# AlGa3O6 (Cm): density against biaxial strain in the (001) plane

Which biaxial strain in the (001) plane gives AlGa3O6 (Cm) a density of 5.059 g/cm³, within 0.010 g/cm³? This is found by calculation, with PBE in VASP 6.6.1. The available settings are 0, +1, +2 and +3 %, and no others.

The first run, at +1 %, gives 5.129 g/cm³.

+2 % is tried next because the value so far is too high and stretching a crystal usually lowers its density. The result is 5.055 g/cm³.

The result is within the tolerance. The search is complete after two runs.